Tuning the mean nearest-neighbour distance of SiSe2 (CdI2 type) by biaxial strain in the (0001) plane

For SiSe2 (CdI2 type), the biaxial strain in the (0001) plane is varied until the mean nearest-neighbour distance is within 0.001 Å of 2.474 Å. The runs use r2SCAN+rVV10 in VASP. Results can be obtained for 0, +0.75, +1.5 and +2.25 %, and for no setting in between or beyond.

At +1.5 %, the first calculation gives 2.484 Å. So far the result is too high. It is known that stretching a crystal usually moves its atoms apart. This points to 0 % as the next setting, and it gives 2.465 Å. A straight line through the last two runs reaches the target at about +0.71 %. The nearest available setting is +0.75 %, which gives 2.474 Å. This meets the target within the tolerance. The search ends after three runs.